Task: find the share of Cu replaced by Au that brings the lattice parameter c of NiCu (R-3m) to 12.50 Å. The result may deviate by 0.02 Å. We compute with PET-OMat-S in UPET 0.3.1. Only the following settings can be computed: 0, 6.25, 12.5 and 25 %.

A run at 25 % comes first. It returns 12.67 Å.

An extreme setting was tried first. The value there is too high. Only one direction is left open. Setting 12.5 % is run next. It yields 12.50 Å.

This is within the tolerance. The search ends.